At which biaxial strain in the (001) plane does the minimum direct gap of MgTi2O5 (Cmcm) come to 2.739 eV, to within 0.006 eV? We answer this question with vdW-DF2 calculations in SIESTA. It should be mentioned that the crystal structures had been relaxed with PBE before these values were calculated. The admissible settings for a run are 0, +0.5, +1 and +1.5 %. No other values can be treated.

At 0 %, the initial run gives 2.819 eV. The first run was made at the extreme setting, and the value obtained is too high. Only settings on one side remain, so +0.5 % is taken next. It gives 2.779 eV.

Drawing a straight line through the two most recent points, we expect the target at roughly +1.00 %. The closest setting we can use is +1 %. It gives 2.739 eV. This agrees with the target within the tolerance, and the search concludes.